Finding the share of As replaced by Sb that gives Ga2AsP (Pm) a chosen lattice parameter a

Suppose we need the lattice parameter a of Ga2AsP (Pm) to be 7.1058 Å, within 0.0100 Å. We find the share of As replaced by Sb that achieves this by calculating with r2SCAN in the unnamed code at one setting after another. Keep in mind that the search is limited to the settings 0, 33.3, 66.7 and 100 %, because runs can only be carried out at these.

A first run at 66.7 % returns 7.0046 Å. The value is below the target. With only one point we cannot yet say in which direction to move, so we try 0 % next and get 6.8067 Å. Since the result moved further from the target, we switch to the other side and run at 100 %, which yields 7.1006 Å. This result meets the target within the tolerance, so we stopped the search at this point.